Among 11 crystals that contain copper, I look for one whose mean nearest-neighbour distance is 2.35 Å within 0.02 Å. Each candidate gets its own PBE calculation in SIESTA 5.4.2. I start from the known mean atomic mass of the candidates, listed here.

| candidate | structure | mean atomic mass (u) |
|---|---|---|
| Mg4CuSe5 | I4/mmm | 56 |
| NbCu5 | R-3c | 68 |
| Ba2LaCu3O7 | Pmmm | 55 |
| CoCuSi4 | R-3m | 39 |
| AlCuO2 | P3m1 | 31 |
| BaCu2PbO4 | Amm2 | 67 |
| Ni2CuSn | P-6m2 | 75 |
| Ni4CuAgBi2 | Pm | 103 |
| CuO | zinc blende | 40 |
| CuSnP2 | I-42d | 61 |
| Cu2Au | I4/mmm | 108 |

The choice follows what earlier results show for crystals that contain copper, namely that the mean nearest-neighbour distance tends to rise with the mean atomic mass. The search begins with NbCu5. Its mean nearest-neighbour distance is 2.57 Å. Above the target. A crystal with a lower mean atomic mass comes next, Ba2LaCu3O7 with 55 u, giving 2.13 Å. A linear estimate from the last two results gives a mean atomic mass of roughly 62 u. The closest remaining candidate is CuSnP2 (61 u), which yields 2.37 Å. This is the crystal I was looking for, so the search ends here.